### Screening of crystals of space group R-3 for a chosen effective electron mass

Using the unnamed code with r2SCAN+D3(BJ), effective electron mass is calculated candidate by candidate to find which of 11 crystals of space group R-3 reaches 0.848 mₑ within 0.080 mₑ.

Previously calculated values of the minimum direct gap for all candidates are collected in the table that follows.

```
candidate  minimum direct gap (eV)
HfZnO3                        4.93
SiSbTe3                       0.75
ScSiSe3                       1.59
MgHfO3                        5.64
InGeTe3                       1.02
SiBiTe3                       1.05
La2MgSiO6                     4.61
HfZnF6                        7.39
Cu2GeCl6                      0.65
La2MgHfO6                     5.02
Zr2HfSe6                      1.37
```

For crystals of space group R-3, earlier results show that a larger minimum direct gap mostly goes with a larger effective electron mass. This trend guides the choice of the next candidate.

First in line is SiSbTe3, with an effective electron mass of 0.141 mₑ. A larger minimum direct gap is needed, and ScSiSe3 (1.59 eV) is calculated next, returning 0.899 mₑ. This crystal is the one sought, and the search ends after two runs.